Calculations with SevenNet-l3i5 in SevenNet 0.13.0 are used to find the share of Co replaced by Zn at which the lattice parameter a of Co (hcp) comes to 2.5086 Å, within 0.0007 Å. For this question the available settings are 0, 2.78, 4.17 and 6.25 %. No other values can be computed.

The first run, at 2.78 %, gives 2.5065 Å. This is too low. With only one run, the direction is not yet known, so a second run is made at 6.25 %. It gives 2.5118 Å.

Drawing a straight line through the two latest points puts the target at roughly 4.2 %. At 4.17 %, the nearest available setting, the result is 2.5083 Å. Since this falls within the tolerance, the search is complete after three runs.